Selection of a crystal from point defects in crystals that contain selenium by its change in volume per atom

A change in volume per atom of 2.114 %, with a tolerance of 0.200 %, is to be found among 14 point defects in crystals that contain selenium. Each candidate is calculated separately with PBEsol+D3 in SIESTA 5.4.2. The following table lists the previously calculated distance to the site's neighbours of each candidate.

| candidate | crystal structure | defect | mean distance to neighbours (Å) |
|---|---|---|---|
| Cu3PSe4 | Pmn2_1 | 8.33% Hg | 2.63 |
| Bi2SeO2 | I4/mmm | 25% Ga | 1.93 |
| MgCdSeS | R3m | 25% Br | 2.78 |
| ZnHgSe2 | R3m | 14.3% Ga, −1% biaxial strain in the (0001) plane | 2.44 |
| Zn2Hg2SeS3 | P3m1 | Sb-doped, cell of 32 atoms | 2.56 |
| Bi2Te2Se | P2/m | 25% I | 3.33 |
| MgCdSe2 | P6_3mc | 25% Br | 2.82 |
| Zn3Cd5Se4S4 | Cm | 20% Ga | 2.40 |
| ZnCd3Se2S2 | R3m | 12.5% Cl | 2.67 |
| Mg3Se2S | P-3m1 | 8.33% Al | 2.66 |
| InCuSe2 | I-42d | Hg-doped, cell of 32 atoms | 2.65 |
| GaIn3Se2S2 | Pm | 25% Br | 2.85 |
| SnSeS | P6_3mc | 25% Sb, +1.6% biaxial strain in the (0001) plane | 2.91 |
| Hg8Se3S5 | P3m1 | 20% As | 2.55 |

The choice was guided by a trend seen in earlier results for point defects in crystals that contain selenium: a larger distance to the site's neighbours mostly comes with a larger change in volume per atom.

A first calculation for SnSeS with 25% Sb yields 0.377 %. The value is too low. A candidate with a larger distance to the site's neighbours, Bi2Te2Se with 25% I at 3.33 Å, was calculated next and yields 2.161 %. This is therefore the crystal that was being looked for, with the target of 2.114 % met within tolerance.